To identify a crystal with a formation energy of -0.41 eV/atom (tolerance 0.10 eV/atom) among 9 crystals of space group Pmn2_1 that contain tin, candidates were calculated sequentially with PBE in VASP.

Candidates and their known mean atomic masses:

\begin{tabular}{lr}
\hline
candidate & mean atomic mass (u) \\
\hline
NiRuSiSn & 76.64 \\
Cu2HgSnS4 & 71.83 \\
NiCuPdSn & 86.84 \\
InNiCuSn & 88.94 \\
TiSnO4 & 38.43 \\
NiCuAgSn & 87.20 \\
Ti2SiSn & 60.63 \\
Si2Ge3Sn & 65.46 \\
Sc2SnPbO6 & 51.18 \\
\hline
\end{tabular}

The selection uses a trend from earlier results for crystals of space group Pmn2_1 that contain tin: where the mean atomic mass is higher, the formation energy is mostly higher.

1. For TiSnO4, the first candidate, the calculated formation energy is -2.32 eV/atom.
2. The result falls short of the target. The next candidate has a higher mean atomic mass: Cu2HgSnS4 (71.83 u), which gives -0.29 eV/atom.
3. The linear estimate is a mean atomic mass of about 69.86 u. Among the candidates not yet calculated, Si2Ge3Sn is closest with 65.46 u. It gives 0.06 eV/atom.
4. Si2Ge3Sn moved the result away from the target. The mean atomic mass is evidently an incomplete guide, and the search continues. Since the value is above the target, Ti2SiSn is chosen next for its lower mean atomic mass of 60.63 u. It yields -0.37 eV/atom.

This crystal is the one sought, and the search ends.